The question here is which of the 12 sheets that contain bismuth comes to an ionisation energy of 6.670 eV, to within 0.060 eV. Calculations are done one candidate at a time, with r2SCAN+D4 in VASP. Geometry relaxation was done separately with PBE+D3(BJ), and the resulting structures were used as they stood. Previous calculations supply the band gap of each candidate, shown in the table that follows.

<table>
<tr><th>candidate</th><th>form</th><th>band gap (eV)</th></tr>
<tr><td>Bi3SbTe6</td><td>single layer</td><td>1.21</td></tr>
<tr><td>Bi2S3</td><td>single layer</td><td>1.46</td></tr>
<tr><td>BiSb3Te4Se2</td><td>single layer</td><td>0.93</td></tr>
<tr><td>Bi2Te2S</td><td>3 layers</td><td>0.61</td></tr>
<tr><td>Bi4Te5Se</td><td>2 layers</td><td>0.72</td></tr>
<tr><td>BiClO</td><td>2 layers</td><td>3.09</td></tr>
<tr><td>Bi4Se5S</td><td>2 layers</td><td>0.75</td></tr>
<tr><td>Bi2Se3</td><td>3 layers</td><td>0.62</td></tr>
<tr><td>BiSb3Te3Se3</td><td>single layer</td><td>0.53</td></tr>
<tr><td>BiSb3Te6</td><td>single layer</td><td>1.04</td></tr>
<tr><td>Bi2Sb4Te6Se3</td><td>single layer</td><td>0.97</td></tr>
<tr><td>Bi2Te3</td><td>3 layers</td><td>0.66</td></tr>
</table>

For sheets that contain bismuth, earlier results link a larger band gap to a higher ionisation energy in most cases, so candidates were chosen with this in mind.

1. Bi4Te5Se is calculated first and gives 5.185 eV.
2. With the result too low, the next choice is Bi2S3, which has a larger band gap (1.46 eV). The calculation gives 6.654 eV.

The result lies within the tolerance, which makes this the crystal being looked for.